We search 15 point defects in crystals that contain oxygen for one with a change in volume per atom of 17.37 %, within 0.40 %. Each candidate is calculated in turn with PBE+D3 in SIESTA. From earlier calculations, the candidates have the following distances to the site's neighbours.

| candidate | crystal structure | defect | mean distance to neighbours (Å) |
|---|---|---|---|
| SrCu2O2 | I4_1/amd | 12.5% N | 1.828 |
| MgZn2CdO4 | R3m | 25% P | 2.533 |
| MgZn5O6 | P3m1 | 5.56% N | 2.022 |
| Mg6ZnSnO8 | C2/m | 16.7% Al | 1.944 |
| CdO | rock salt | F-doped, cell of 32 atoms | 2.470 |
| SiO2 | P6_322 | Ge-doped, cell of 36 atoms | 1.762 |
| BaSn2PbO6 | Amm2 | 8.33% F | 2.308 |
| SnSiO4 | Cmmm | Sb-doped, cell of 24 atoms | 2.113 |
| MgZn4O5 | I-4m2 | 20% Cl | 2.566 |
| GeSnO4 | Cmmm | Sb-doped, cell of 24 atoms | 2.088 |
| Mg2Zn3O5 | R3m | 6.67% N | 1.968 |
| ZnO | wurtzite | 6.25% Al | 1.821 |
| MgZnO2 | Cm | 11.1% La, −2% biaxial strain in the (10-10) plane | 2.266 |
| Zn2CdO3 | P3m1 | Ga-doped, cell of 36 atoms | 1.892 |
| MgZn3O4 | I-42m | Ga-doped, cell of 32 atoms | 1.927 |

The choice is guided by a trend seen in earlier results for point defects in crystals that contain oxygen: a larger distance to the site's neighbours mostly means a larger change in volume per atom.

The first candidate is SrCu2O2 with 12.5% N, and its change in volume per atom comes out as 0.25 %.

Since the value is too low, we move to MgZn4O5 with 20% Cl, which has a larger distance to the site's neighbours (2.566 Å). The result is 17.53 %.

This crystal is the one we were looking for.